This search varies the strain along [11-20] under uniaxial stress for SrZn2Sb2 (P-3m1) until its transverse strain comes within 0.070 % of -0.329 %. Each run uses r2SCAN in VASP 6.6.1. Runs are possible only at -3, -1.5, +1.5 and +3 %.

A run at -3 % opens the search with 0.717 %. Because a crystal that is stretched in one direction usually shrinks across it, a value that is too high calls for a step toward +1.5 %. That run yields -0.350 %. With this result inside the tolerance, the search ends. It takes two runs in all. By interpolation between the runs, exactly -0.329 % would lie near +1.41 %.